### Finding a crystal with a set band gap among crystals of space group Imm2

To find a band gap of 0.5 eV, within 0.1 eV, among 13 crystals of space group Imm2, we calculate the band gap of single candidates in turn, with PBE in VASP.

For each candidate, the table lists the mean nearest-neighbour distance from earlier calculations.

| candidate | mean nearest-neighbour distance (Å) |
|---|---|
| MnGe3Se2S2 | 2.62 |
| BaTiSnPbO6 | 2.06 |
| NbVP2 | 2.45 |
| Na2Bi2SO3 | 2.36 |
| Al6InAs6P | 2.48 |
| Sn2Pb4Sb2O13 | 2.10 |
| BaSrBi | 3.54 |
| Ga3SbP2 | 2.43 |
| ScPb2SbO6 | 2.10 |
| CoNiIrSi6 | 2.34 |
| Mg3Zn5O8 | 1.97 |
| PtSnSe2S2 | 2.49 |
| Al4GaAs5 | 2.48 |

Among crystals of space group Imm2, a larger mean nearest-neighbour distance has mostly gone together with a smaller band gap in earlier results, and this guides our choice. We begin with MnGe3Se2S2, for which the calculation gives 0.0 eV. The result is below the target. We therefore try Ga3SbP2, with a smaller mean nearest-neighbour distance of 2.43 Å, and obtain 0.4 eV. This is the crystal we were looking for, and the search ends here after two runs.